This section records a search among 11 crystals of space group R3 for one with a longitudinal speed of sound of 5.73 km/s, within 0.09 km/s. Each candidate was calculated in turn with PBE in the unnamed code. The table below lists the mean nearest-neighbour distance of each candidate, taken from earlier calculations.

| candidate | mean nearest-neighbour distance (Å) |
|---|---|
| Li3SI | 2.54 |
| ScGa3O6 | 1.96 |
| Y2Sc3GaN6 | 2.10 |
| Ti2CdGeO6 | 1.97 |
| ScAl2GaO6 | 1.93 |
| Zn2GeSnO6 | 1.97 |
| LuScAlBiO6 | 2.04 |
| NaLiTaNbO6 | 1.98 |
| Ti2ZnGeO6 | 1.93 |
| HfCd2SnO6 | 2.11 |
| MgZnSiGeO6 | 1.86 |

For crystals of space group R3, earlier results indicate that a larger mean nearest-neighbour distance mostly goes with a smaller value of longitudinal speed of sound, and I chose the candidates with this in mind.

I started with MgZnSiGeO6, which gives 7.62 km/s.

The result lies above the target, so the next candidate was HfCd2SnO6, with a larger mean nearest-neighbour distance of 2.11 Å. Its result is 5.70 km/s.

This crystal meets the target of 5.73 km/s, and I ended the search here.